Using PBEsol in VASP, candidates from 13 crystals that contain niobium are calculated one after the other until one has a formation energy within 0.1000 eV/atom of -0.6338 eV/atom. Below, each candidate with its mean atomic mass, which is known beforehand.

```
candidate              mean atomic mass (u)
Nb2Co2NiPtSi4 (C222)                   67.0
ZrNbO4 (Pc)                            41.4
TaNbCN (P321)                          75.0
NbRhIr2 (P4/mmm)                      145.1
LuNbO4 (Cmmm)                          55.3
Zr2NbSnO8 (P-4m2)                      43.5
NbNiSi (half-Heusler)                  59.9
KNbS3 (R3m)                            45.6
Ta4Nb2O15 (Cm)                         54.7
ScNb2GaO8 (C222)                       35.7
Ti2NbCN2 (Imm2)                        38.1
NbBi2Te3 (P-3m1)                      148.9
NaLiNb4O10 (C2/m)                      35.1
```

For crystals that contain niobium, past results show a higher mean atomic mass usually together with a higher formation energy. Candidates are picked accordingly.

1. Starting with TaNbCN, the result is -0.7895 eV/atom.
2. Since this falls short, a candidate with a higher mean atomic mass is chosen: NbRhIr2 (145.1 u), which returns -0.6128 eV/atom.

Close enough to -0.6338 eV/atom. This crystal is the one, found after two runs.